Picking a crystal by its bulk modulus from crystals of space group P4/mmm

Using PBEsol in Quantum ESPRESSO 7.5, I calculate the bulk modulus of 15 crystals of space group P4/mmm one by one until one comes to 191 GPa, within 10 GPa.

The table below lists the volume per atom of each candidate, taken from earlier calculations.

```
candidate  volume per atom (Å³)
Pb2TeSe                   30.87
NiPd                      12.64
PdIr                      14.25
ZnPd                      13.68
AgPt                      15.73
K2PtCl4                   28.22
Y2AsP                     22.87
LaYSe2                    25.29
SrAgO2                    14.53
GaAlN2                     8.89
CuAu                      14.16
NbIr                      15.53
SrCaO2                    15.29
PtIr                      14.51
Al2CuIr                   13.11
```

In earlier results for crystals of space group P4/mmm, the volume per atom and the bulk modulus mostly move in opposite directions: a larger volume per atom usually means a lower bulk modulus. I let this guide the search. Starting with PtIr, I find 338 GPa. Since the value is too high, I move to LaYSe2, whose volume per atom is larger at 25.29 Å³. The result is 82 GPa. I draw a straight line through the last two points and read off a volume per atom of about 20.70 Å³. Among those left, Y2AsP (22.87 Å³) is nearest, and I get 87 GPa. Too low. The next candidate should have a smaller volume per atom, so I pick AgPt (15.73 Å³), which gives 192 GPa. With this result I have found the crystal I was looking for.